The task is to find the share of Al replaced by Ga at which AlN (zinc blende) has a mean nearest-neighbour distance of 1.9143 Å, to within 0.0030 Å. The calculations use PBE in the unnamed code. Only the following settings are available for runs: 0, 25, 50, 75 and 100 %.

Starting at 100 %, we find 1.9695 Å.

The result at the extreme setting exceeds the target, which leaves settings on a single side. Of these, 50 % is the next to run, and it returns 1.9231 Å.

Not far enough yet. The next setting along the same direction is 25 %, and it gives 1.9148 Å.

Since this is within the tolerance, the search is finished after three runs.